# Adjusting biaxial strain in the (0001) plane to reach a target mean nearest-neighbour distance in ZrVWC2 (R3m)

Target for this search: a mean nearest-neighbour distance of 2.141 Å for ZrVWC2 (R3m), within 0.001 Å, set by choosing the biaxial strain in the (0001) plane. The runs are done with PBEsol in VASP. For now, the runs are limited to the settings -1.2, 0, +1.2 and +2.4 %.

The search begins at 0 %, which gives 2.124 Å.

Our value at this stage is too low, and stretching a crystal usually moves its atoms apart. The next setting is therefore +1.2 %, with a result of 2.132 Å.

The linear estimate through the last two points is about +2.5 %. At +2.4 %, the nearest setting available, the result is 2.141 Å.

The search is complete after three runs, since the value meets the tolerance.